The target is an entropy at 298 K of 14 J/(K·mol of atoms), within 1 J/(K·mol of atoms). The candidates are 13 crystals of three elements. Each run uses PBEsol in VASP on one candidate.

The table shows the volume per atom for each candidate. These values were obtained in earlier calculations.

| candidate | structure | volume per atom (Å³) |
|---|---|---|
| KNa3Cl4 | Pm-3m | 24.5 |
| Cd3SnTe4 | P4/mmm | 27.9 |
| Ti2NbB6 | R-3m | 8.6 |
| Sr2PI | R-3m | 33.4 |
| LaYS2 | P4/mmm | 22.5 |
| YCu2Sn | Heusler | 17.5 |
| Sc2CdSe4 | I-4 | 28.6 |
| NbAlO4 | P2/c | 10.0 |
| CuPN2 | I-42d | 9.5 |
| Sc3Ag2Ir | P-3m1 | 18.1 |
| TaSiBi | P4/nmm | 19.2 |
| ZrIrSi3 | I4mm | 15.9 |
| NbAlO4 | C2/c | 9.4 |

Among crystals of three elements, a larger volume per atom mostly goes with a higher entropy at 298 K. The search uses this to pick candidates.

A first calculation for KNa3Cl4 yields an entropy at 298 K of 39 J/(K·mol of atoms). Too high a value calls for a smaller volume per atom. The next candidate is Ti2NbB6, at 8.6 Å³. The result is 10 J/(K·mol of atoms). By a straight line through the last two points, the target lies near a volume per atom of 10.8 Å³. Of the candidates left, NbAlO4 (P2/c) is closest, with 10.0 Å³. It yields 14 J/(K·mol of atoms). The tolerance is met. The search ends after three runs.